### Density of Ge2Se3S (C2) as a function of biaxial strain in the (001) plane

Calculations with VASP 6.6.1 at the r2SCAN level are used to find the biaxial strain in the (001) plane at which Ge2Se3S (C2) has a density of 4.13 g/cm³ ± 0.01 g/cm³. Runs exist for -2.4, -1.2, 0, +1.2 and +2.4 % only. Other settings are not covered.

At 0 %, the first calculation yields 4.22 g/cm³. The current value is too high. Since stretching a crystal usually lowers its density, the next setting is +1.2 %, which gives 4.17 g/cm³. From the last two points, a straight line predicts the target at about +2.2 %. Running at +2.4 %, the nearest available value, gives 4.12 g/cm³. This is within the tolerance, and the search ends.